## Setting the transverse strain of ScCuTe2 (P3m1) by varying the strain along [11-20] under uniaxial stress

At which strain along [11-20] under uniaxial stress does the transverse strain of ScCuTe2 (P3m1) reach 0.65 %, within 0.06 %? Calculations with PBE in GPAW answer this. Runs can only be done at -2, -1, +1 and +2 %. Nothing in between is available.

A first run at +2 % gives a value of −0.64 %.

We know that a crystal that is stretched in one direction usually shrinks across it. With the value so far too low, the next setting to try is +1 %. It gives −0.32 %.

A straight line through the two latest runs crosses the target at about −2.0 %. The run at −2 %, nearest to this, gives 0.65 %.

With 0.65 % at −2 %, the target is reached.